The maximum zone-centre phonon frequency without LO shift of NiCl2 (single layer) is to be brought to 268.37 cm⁻¹, within 0.80 cm⁻¹, by choosing the biaxial strain in its plane. PET-OMat-S calculations in UPET are used. Runs can be made at -1.2, 0, +1.2 and +2.4 % only.

The first run is made at 0 %. The result is 261.92 cm⁻¹.

This falls short of the target. A second run is needed to find the direction. At +2.4 %, the value is 251.19 cm⁻¹.

The last two runs define a straight line. It meets the target at about -1.4 %. The next run is at -1.2 %, the nearest setting. The result is 267.98 cm⁻¹.

This is within the tolerance, and the search ended.